## Exercise: the biaxial strain in the (001) plane that gives YSc2InN4 (P2/m) a chosen minimum direct gap

Exercise: at which biaxial strain in the (001) plane does the minimum direct gap of YSc2InN4 (P2/m) reach 0.722 eV, within 0.001 eV? Calculations with PBEsol in FLEUR answer this. Before these calculations, the crystal structures were relaxed with r2SCAN. The available settings are limited to 0, +1.2, +2.4 and +3.6 %.

At 0 %, the first run gives 0.725 eV. Result of the first run: too high, at the end of the range. Hence the search continues on the one remaining side, with +1.2 %, which gives 0.722 eV. So the setting sought is +1.2 %, where the value is 0.722 eV. It took two runs to reach 0.722 eV.